### Choosing from crystals that contain cadmium on the basis of effective electron mass

The task is to find, among 16 crystals that contain cadmium, one with an effective electron mass of 0.050 mₑ to within 0.008 mₑ. Candidates are calculated one by one with PBEsol in the unnamed code. For each candidate, the minimum direct gap has already been calculated. The values are as follows.

```
candidate,minimum direct gap (eV)
CaMg2ZnCd2O6 (Cm),1.27
ZnCd3Se4 (P-43m),0.62
MgZn4CdO6 (Cm),0.73
MgCdO2 (R-3m),1.84
Cd4TeSe2S (Pm),0.35
MgZnCd2S4 (Pm),1.65
Zn2Cd4SeS5 (P3m1),0.65
Cd3SeS2 (Imm2),0.77
ZnCd4Te4Se (R3m),0.39
ZnBe2Cd3Te6 (P1),1.36
Li2CdSnS4 (Pmn2_1),1.92
Mg2Zn3CdO6 (Cm),1.09
ZnBe2Cd3Se6 (P1),1.26
ZnCdC2O6 (R-3),4.09
AlInCdO4 (R3m),1.12
CdCu2SiSeS3 (Cm),0.88
```

In earlier results for crystals that contain cadmium, those with a larger minimum direct gap have mostly shown a larger effective electron mass. The search makes use of this.

The search begins with Cd3SeS2, which gives 0.088 mₑ.

With the result above the target, ZnCd3Se4 follows, having a minimum direct gap of 0.62 eV, which is smaller. Its result is 0.059 mₑ.

The result exceeds the target. The next candidate is therefore ZnCd4Te4Se, whose minimum direct gap is smaller at 0.39 eV, and it yields 0.054 mₑ.

With the target of 0.050 mₑ met within the tolerance, the search ends here, after three runs, with this crystal.